Using PBEsol in GPAW 26.7.0, I calculated the ionisation energy for one candidate at a time, to find which of 14 films that contain magnesium reaches 5.525 eV within 0.100 eV.

The following table gives the band gap of the candidates, taken from earlier calculations.

| candidate | crystal structure | film | band gap (eV) |
|---|---|---|---|
| MgCdTe2(11-20) | R3m | 6.9 Å | 1.892 |
| Mg2AsCl(11-20) | R3m | 4.4 Å | 1.658 |
| Mg2Pt3O8(0001) | R-3m | 9.7 Å | 1.726 |
| MgS(110) | rock salt | 14.6 Å | 1.779 |
| Mg2SnO4(100) | Pbam | 7.8 Å | 1.786 |
| Mg5Si5Sb2As8(11-20) | – | 10 Å, Sb at the surface | 0.310 |
| CaMgTe2(11-20) | P3m1 | 11.8 Å | 2.434 |
| MgTiO3(11-20) | R-3 | 5.1 Å | 3.236 |
| CaMg2Sb2(0001) | P-3m1 | 14.9 Å | 1.137 |
| Sr2MgH6(10-10) | P-3m1 | 18.7 Å | 1.656 |
| Mg2ZnS3(11-20) | P-3m1 | 9.1 Å | 0.993 |
| Mg2CdO3(001) | – | 7 Å, Mg at the surface | 1.257 |
| MgSiN2(010) | Pna2_1 | 16.2 Å | 3.085 |
| MgSnAs2(11-20) | R3m | 8.6 Å | 0.588 |

The search was guided by a trend seen in earlier results for films that contain magnesium, namely that a larger band gap mostly comes with a higher ionisation energy.

The first candidate was Mg5Si5Sb2As8(11-20), for which the ionisation energy came out as 4.645 eV. As the value was too low, I moved to Mg2ZnS3(11-20), whose band gap of 0.993 eV is larger. It gave 5.029 eV. A straight line through the last two results puts the target at a band gap of about 1.875 eV. Of the candidates left, MgCdTe2(11-20) comes nearest, at 1.892 eV, and it gave 5.472 eV. That result identifies the crystal I was looking for, and no further candidates were examined.